Finding the biaxial strain in the (001) plane that gives Li3AsO4 (Pnma) a chosen band gap

Which biaxial strain in the (001) plane gives Li3AsO4 (Pnma) a band gap of 4.176 eV, within 0.006 eV? Calculations with PBE, carried out in VASP 6.6.1, settle this. Runs can be carried out at -1.5, -0.75, 0, +0.75 and +1.5 %, and at no other setting.

A first run at 0 % gives 4.157 eV.

Since the value is too low and one run gives no trend, a further run follows at +0.75 %. It gives 4.121 eV.

The last step went the wrong way. The next run is therefore at -0.75 %, on the other side. It gives 4.179 eV.

This meets the target of 4.176 eV within the tolerance. Three runs were needed in total.